The aim is the biaxial strain in the (110) plane giving ZrHfNbN3 (I4mm) a density of 9.680 g/cm³, within 0.030 g/cm³, found by MACE-MPA-0 calculations in MACE 0.3.16. The runs are restricted to -2, -1, 0, +1 and +2 %.

The search starts at +2 %, with 9.302 g/cm³.
The result is too low, and because stretching a crystal usually lowers its density, the correction points toward 0 %. The run there gives 9.564 g/cm³.
A linear estimate places the target at about -0.9 %. The run at the nearest setting, -1 %, yields 9.698 g/cm³.
This meets the target of 9.680 g/cm³: at -1 % the value is 9.698 g/cm³, after three runs.